Tuning AlGaSbAs (R3m) to a chosen density by varying the strain along [0001] under uniaxial stress

Our aim is a density of 4.776 g/cm³ for AlGaSbAs (R3m), within 0.006 g/cm³. The setting to vary is the strain along [0001] under uniaxial stress, and each run is a PBEsol calculation in VASP 6.6.1. Runs can be done at -2, -1, 0, +1 and +2 %, but not at any setting in between or beyond.

We start at 0 % and get 4.736 g/cm³.

The current result is too low. Given that stretching a crystal usually lowers its density, the setting -2 % is the sensible next step, and it yields 4.791 g/cm³.

A linear estimate from the last two runs points to about -1.5 %. We use -1 %, the nearest setting we can run, and obtain 4.763 g/cm³.

No setting hits the target. The target of 4.776 g/cm³ lies between the results for -2 % and -1 %, which are neighbouring settings, but neither is close enough. The nearest is -1 % with 4.763 g/cm³. A straight line between the two results reaches the target at about -1.5 %.